This search seeks the share of P replaced by As at which the gap between filled and empty levels of Mg2PN3 (Cmc2_1) equals 4.96 eV within 0.02 eV, computed with HSE06 in the unnamed code. Calculations are available only at 0, 8.33, 12.5 and 25 %.

We begin at 0 % and obtain 5.09 eV. An end setting was tried first, and its result exceeded the target. Settings on one side are left, so 12.5 % is run next, yielding 4.92 eV. The last two results, joined by a straight line, meet the target near 9.6 %. At 8.33 %, the closest available setting, the value is 4.96 eV. This is within tolerance of the target, and no further runs are needed.